One candidate at a time, the surface energy is calculated with LDA in the unnamed code until one of 9 films with (0001) faces gives 1.09 J/m² within 0.07 J/m². Earlier calculations give the following mean nearest-neighbour distance for the candidates.

| candidate | crystal structure | film | mean nearest-neighbour distance (Å) |
|---|---|---|---|
| GeO2(0001) | P3_121 | 5.6 Å | 1.69 |
| Ru3Mo(0001) | P6_3/mmc | 10.7 Å | 2.57 |
| Te(0001) | P3_121 | 17.9 Å | 3.03 |
| MoSn2(0001) | P6_222 | 7.4 Å | 2.77 |
| ScInO3(0001) | R-3 | 18.9 Å | 2.04 |
| Ti2O3(0001) | R-3c | 9.2 Å | 1.91 |
| InMo3Se3(0001) | P6_3/m | 4.5 Å | 2.55 |
| Co(0001) | hcp | 17.9 Å | 2.39 |
| Ag(0001) | P6_3/mmc | 7.1 Å | 2.82 |

The choice of candidate relies on earlier results for films with (0001) faces, in which a larger mean nearest-neighbour distance mostly came with a lower surface energy. The first candidate, Co(0001), gives 2.78 J/m². A larger mean nearest-neighbour distance should lower the result. Candidate Te(0001) (3.03 Å) gives 0.47 J/m². Straight-line estimate: mean nearest-neighbour distance 2.86 Å. Next: Ag(0001), at 2.82 Å. Result 1.13 J/m². The target was 1.09 J/m², and this crystal meets it. Search stopped after three runs.